**Search among crystals of three elements for a target effective hole mass**

This search looked for an effective hole mass of 0.29 mₑ, within 0.02 mₑ, among 10 crystals of three elements. The effective hole mass was computed candidate by candidate with optB88-vdW in SIESTA 5.4.2. All structures were taken from prior relaxations with PBE.

Earlier calculations had already given the band gap for every candidate. These values are shown in the table.

```
candidate                  band gap (eV)
ScIn5N6 (Pmm2)                      0.31
PbTiO3 (cubic perovskite)           1.69
Al5GaN6 (P31m)                      3.82
Ga4InN5 (R3m)                       0.63
AlInP2 (P3m1)                       1.19
LiInS2 (R3m)                        0.61
LuScO3 (P-3m1)                      3.54
Sc4In3N7 (C2/m)                     1.41
GaInP2 (P3m1)                       0.58
Ta3Al3N8 (R-3m)                     1.34
```

Earlier results for crystals of three elements showed that those with a larger band gap mostly had a larger effective hole mass. This trend guided the choice of candidates.

1. First, LuScO3 was calculated. Its effective hole mass came out as 0.88 mₑ.
2. The result lay above the target. The next candidate, GaInP2, had a smaller band gap (0.58 eV) and gave 0.17 mₑ.
3. A linear estimate from the last two results placed the target near a band gap of 1.08 eV. The closest candidate left was AlInP2, at 1.19 eV, which gave 0.28 mₑ.

With this result inside the tolerance, the crystal was identified and no further candidates were examined. The search used three runs.